### The pressure at which MoP (WC type) reaches a target elastic constant C33

We look for the pressure at which the elastic constant C33 of MoP (WC type) reaches 468.47 GPa within 3.00 GPa, and answer this with PET-OMAD-S calculations in UPET 0.3.1. The available settings are 0, 2, 4, 6 and 8 GPa, and no others.

The search begins at 0 GPa, where the result is 427.45 GPa.

A first result below the target at the outermost setting leaves only one direction open. The search therefore turns to 4 GPa and finds 455.27 GPa.

The last two runs, joined by a straight line, point to about 5.9 GPa. At 6 GPa, the nearest available setting, the result is 469.57 GPa.

The value falls within the tolerance, and the search concludes here.

The runs described so far appear in the following table in the order of their completion.

```json
[
  {"pressure (GPa)": 0, "C33 (GPa)": 427.45},
  {"pressure (GPa)": 4, "C33 (GPa)": 455.27},
  {"pressure (GPa)": 6, "C33 (GPa)": 469.57}
]
```